Finding a crystal with the required ionisation energy among films that contain oxygen

Find which of 10 films that contain oxygen has an ionisation energy within 0.200 eV of 7.847 eV. Each candidate is calculated in turn, using r2SCAN+rVV10 in the unnamed plane-wave code. Earlier calculations give the mean nearest-neighbour distance of each candidate, listed below.

\begin{tabular}{lrrr}
\hline
candidate & crystal structure & film & mean nearest-neighbour distance (Å) \\
\hline
Sr3SiO(100) & Pnma & 3.5 Å & 2.57 \\
Ca2PtO4(100) & Pbam & 8.6 Å & 2.08 \\
SrW2O6(010) & C2/m & 13.2 Å & 1.93 \\
TiO2(110) & rutile & 9.7 Å & 1.88 \\
Ca4P2O(100) & I4/mmm & 4.5 Å & 2.53 \\
Na2GaCoO4(010) & C2/m & 5.9 Å & 1.97 \\
Ba3Lu2O6(101) & I4/mmm & 4.2 Å & 2.23 \\
ZnMoO4(001) & P2/c & 7.3 Å & 1.82 \\
LiNiSO(11-20) & P3m1 & 6.0 Å & 1.93 \\
HfTiO4(100) & C2/m & 10.3 Å & 1.94 \\
\hline
\end{tabular}

We are guided by earlier results for films that contain oxygen: where the mean nearest-neighbour distance is larger, the ionisation energy is mostly lower.

The first candidate is HfTiO4(100). Its ionisation energy comes out at 6.235 eV. Below target, so the next candidate has a smaller mean nearest-neighbour distance. This is ZnMoO4(001), at 1.82 Å, giving 7.910 eV. We have found the crystal matching 7.847 eV, after two runs.